We seek the biaxial strain in the (0001) plane at which K2NaCl3 (P-3m1) has a minimum direct gap of 8.083 eV, within 0.003 eV. The calculations use G0W0@LDA in ABINIT. Before these calculations, the structures had been relaxed with PBEsol. We can run the calculation at -1.5, -0.75, 0, +0.75 and +1.5 %, and at no other setting.

A run at 0 % comes first. It returns 8.042 eV. The result falls short of the target. We need a second point to see the trend. At +0.75 %, the value is 7.994 eV. The linear estimate from the last two runs is about -0.64 %. We run the nearest setting, -0.75 %. The result is 8.083 eV. The result is close enough to 8.083 eV. No further run is needed.

The runs are summarized in the following table. They appear in the order in which they were carried out.

```
strain (%),minimum direct gap (eV)
0,8.042
0.75,7.994
-0.75,8.083
```